At what biaxial strain in the (111) plane does CoSi (P2_13) reach a minimum optical phonon frequency of 187 cm⁻¹, to within 1 cm⁻¹? Calculations with PET-MAD-S 1.6 in UPET 0.3.1 can settle this. Only the following settings are available for the runs: 0, +0.5, +1 and +1.5 %.

The first run, at +0.5 %, gives 184 cm⁻¹. This falls short of the target. To find out which way to move, the next run is at 0 %, and it comes out at 187 cm⁻¹. This is within tolerance. The answer is 0 %, giving 187 cm⁻¹, found after two runs.